Our task is to find, among 14 crystals that contain thallium, a crystal whose volume per atom equals 16.6 Å³ within 0.9 Å³. Calculations with PBEsol in CP2K are carried out for one candidate at a time.

The table below gives the mean atomic mass of every candidate, which is known beforehand.

```
candidate           mean atomic mass (u)
NaTlF2 (R-3m)                         66
ScTlSe2 (R-3m)                       102
TlGe2AsN4 (I-4)                       60
LaTlSe2 (R-3m)                       125
Li2TlBiCl6 (Fm-3m)                    64
TlGe2BiN4 (I-4)                       77
TlS (I4/mcm)                         118
NaTl2RhF6 (Fm-3m)                     65
TlAgS2 (I-4m2)                        94
GaTlAsP (R3m)                         95
Li2TlSb (Heusler)                     85
Tl3IBr2 (P-6m2)                      150
TlPbI2Br (Pmmm)                      149
TlBiSe2 (R-3m)                       143
```

For crystals that contain thallium, earlier results indicate that the volume per atom is mostly larger where the mean atomic mass is higher. The choice of candidate is guided accordingly.

For NaTl2RhF6, the first candidate, the volume per atom is found to be 15.3 Å³. The result falls short of the target. We therefore turn to NaTlF2, whose mean atomic mass is higher at 66 u, and obtain 16.5 Å³. This crystal is therefore the one sought, and the search ends here.